The task: find, among 15 crystals that contain magnesium, a crystal whose bulk modulus equals 62 GPa to within 2 GPa. PBEsol calculations in the unnamed plane-wave code handle one candidate at a time.

We start from the volume per atom of the candidates, which earlier calculations provide and the following table shows.

| candidate | volume per atom (Å³) |
|---|---|
| MgBe3SeS3 (R3m) | 16.7 |
| MgBePb2As4 (I-4) | 25.8 |
| MgZn5Te3Se3 (P3m1) | 25.9 |
| SrYbMg4Sb4 (P2/m) | 28.3 |
| MgGaInTe4 (I-4) | 32.7 |
| MgCdHg3Te5 (Imm2) | 34.2 |
| MgZnCd2S4 (Pm) | 22.7 |
| Ca2Mg4TeS5 (C2/m) | 20.4 |
| NaMgAs (P4/nmm) | 22.7 |
| MgGeSe3 (R-3) | 22.2 |
| CaMg2ZnCd2S6 (Cm) | 23.8 |
| Mg3Pd3As4 (P-43m) | 20.8 |
| MgZn4S4O (Imm2) | 17.8 |
| MgCd3Te2Se2 (P3m1) | 30.8 |
| MgHg3SO3 (P3m1) | 18.3 |

Earlier results on crystals that contain magnesium guide the search. In that group, crystals whose volume per atom is larger mostly have a lower bulk modulus. First we compute SrYbMg4Sb4 and find a bulk modulus of 42 GPa. That is too low, so we take a crystal with a smaller volume per atom: MgGeSe3, with 22.2 Å³. It gives 61 GPa. The answer is MgGeSe3: its value of 61 GPa meets the target of 62 GPa after two runs.